Search for the biaxial strain in the (001) plane that brings the density of states near the Fermi level of TiNiSi (Pnma) to 0.60 states/eV per atom, within 0.01 states/eV per atom, using WC calculations in FLEUR MaX-R8.1. Geometries: taken from a prior relaxation with PBEsol. Only -1.5, 0, +1.5 and +3 % can be run, and nothing else is available.

At 0 % the result is 0.53 states/eV per atom.
That is below the target. With only one point the direction is unclear, so a second run at +1.5 %, giving 0.56 states/eV per atom.
Drawing a straight line through the last two points puts the target near +3.5 %. The closest setting on offer is +3 %. Result: 0.60 states/eV per atom.
This is close enough to 0.60 states/eV per atom, so the search ends here, after three runs.

The runs, tabulated in the order they were performed:

```json
[
  {"strain (%)": 0, "DOS within 0.4 eV of the Fermi level (states/eV per atom)": 0.53},
  {"strain (%)": 1.5, "DOS within 0.4 eV of the Fermi level (states/eV per atom)": 0.56},
  {"strain (%)": 3, "DOS within 0.4 eV of the Fermi level (states/eV per atom)": 0.60}
]
```